Which of 11 crystals that contain tantalum reaches a volume per atom of 18.29 Å³, within 0.30 Å³? To answer this, I computed the volume per atom of one candidate at a time with PBEsol in the unnamed plane-wave code. The candidates and their known mean atomic masses are shown in the table below.

| candidate | mean atomic mass (u) |
|---|---|
| TaP (I4_1md) | 106 |
| Ta3O7F (Cmmm) | 61 |
| TaWC2 (R-3m) | 97 |
| TaN (I4_1md) | 97 |
| Ta2H (C222) | 121 |
| TaSe3 (P2_1/m) | 104 |
| Ta2N (CdI2 type) | 125 |
| Ta2C (CdI2 type) | 125 |
| TaN (R-3m) | 97 |
| YTaN3 (R3c) | 62 |
| Ta3Sn (Pm-3n) | 165 |

Among crystals that contain tantalum, a higher mean atomic mass has in earlier calculations mostly gone together with a larger volume per atom, and I relied on this to choose the next candidate.

1. The search opened with Ta2C, which yielded 13.56 Å³.
2. This is too low, so I turned to a crystal with a higher mean atomic mass: Ta3Sn, whose mean atomic mass is 165 u. It gave 18.20 Å³.

The crystal thus meets the criterion, and the search was complete after two runs.